SiO2 (rutile): setting the mean nearest-neighbour distance by changing the thickness of a film with (100) faces

For SiO2 (rutile), the thickness of a film with (100) faces is changed until the mean nearest-neighbour distance is 1.7207 Å, within 0.0020 Å. All runs are done with RPBE in SIESTA. Only the values 4.2, 6.3, 8.4 and 10.5 Å can be sampled in the calculations.

The first run, at 6.3 Å, gives 1.7533 Å.
The value is too high. With one run, the direction is not yet known. A second run at 8.4 Å gives 1.7567 Å.
The last step went the wrong way. The next run is at 4.2 Å, on the other side, and gives 1.7196 Å.
The result is within the tolerance, so the search stops. In total we made three runs.